The target is a formation energy of −0.6481 eV/atom, within 0.0700 eV/atom, among 9 crystals of space group P2_1/m. Each candidate's formation energy is calculated in turn with PBEsol in VASP 6.6.1. For every candidate, the mean atomic mass is known in advance:

```json
[
  {"candidate": "NiCu2Ag", "mean atomic mass (u)": 73.41},
  {"candidate": "NbVO4", "mean atomic mass (u)": 34.64},
  {"candidate": "HfTi3Si4", "mean atomic mass (u)": 54.30},
  {"candidate": "Ti2AlCu", "mean atomic mass (u)": 46.57},
  {"candidate": "NiPtSiGe", "mean atomic mass (u)": 88.62},
  {"candidate": "FeCo", "mean atomic mass (u)": 57.39},
  {"candidate": "AgBi2S3Cl", "mean atomic mass (u)": 93.92},
  {"candidate": "NaAsH4O5", "mean atomic mass (u)": 16.54},
  {"candidate": "GeSnO4", "mean atomic mass (u)": 42.56}
]
```

For crystals of space group P2_1/m, earlier results show a higher formation energy mostly in those with a higher mean atomic mass. The search follows this. For GeSnO4, the first candidate, the result is −1.6651 eV/atom. Below the target. NiCu2Ag has a higher mean atomic mass, 73.41 u, and gives 0.1389 eV/atom. A straight line through the last two results puts the target at a mean atomic mass of about 59.95 u. Of those left, FeCo comes nearest (57.39 u), and it gives 0.0181 eV/atom. Since the value is too high, the next choice is Ti2AlCu, whose mean atomic mass is lower at 46.57 u. The result is −0.2054 eV/atom. No crystal was found. Given the results so far and the rule that set the order of the search, the window for the mean atomic mass is 42.56 u to 46.57 u. None of the remaining candidates lies in that window. The closest result: Ti2AlCu, with −0.2054 eV/atom.